Here the task is to find which pressure gives CdCu2SnO4 (I4mm) a lattice parameter a of 5.555 Å, within 0.006 Å, and optB88-vdW calculations in SIESTA do the work. Now, runs can be done at 0, 5, 10 and 15 GPa, but not at any other setting.

First we try 0 GPa. That gives 5.598 Å. The value so far is too high, and since pressure usually shortens the lattice parameters, the next setting to try is 5 GPa, which gives 5.554 Å. This lands close enough to 5.555 Å, so we are done after two runs. For exactly 5.555 Å, interpolation between the runs gives about 4.89 GPa.